**Searching crystals that contain sulfur for a given mean nearest-neighbour distance**

Which of 13 crystals that contain sulfur has a mean nearest-neighbour distance of 2.27 Å, within 0.03 Å? The mean nearest-neighbour distance is calculated for one candidate at a time with PET-OMat-S in UPET. The candidates and their known mean atomic masses appear in the table.

```
candidate	structure	mean atomic mass (u)
Sn2Pb4Te4SeS	Cm	141
HfTi3S8	I-42m	48
Cd5Se2S3	I-4m2	82
Pb4TeSeS2	Cmmm	137
KFeS2	C2/c	40
Cr3AlCd2S8	R-3m	47
Li4SiGeS6	Cm	27
Pb3SeS2	P-3m1	127
CuS	P6_3mc	48
Zn4PbS5	I4/mmm	63
ZnS	wurtzite	49
AgMo6S8	R-3	63
CdHSCl	P6_3mc	45
```

Among crystals that contain sulfur, a higher mean atomic mass has mostly gone with a larger mean nearest-neighbour distance in earlier results. The search uses this to choose among the candidates.

1. Starting with HfTi3S8, we obtain 2.38 Å.
2. This is too high, so a crystal with a lower mean atomic mass comes next. It is KFeS2, with a mean atomic mass of 40 u, and it gives 2.44 Å.
3. The result for KFeS2 moved away from the target, against the rule of thumb. The mean atomic mass is evidently not all that counts. The search continues. The next candidate, Li4SiGeS6, has a lower mean atomic mass of 27 u, since the last result was too high. It gives 2.24 Å.

This meets the target of 2.27 Å within the tolerance. The crystal sought has been found after three runs.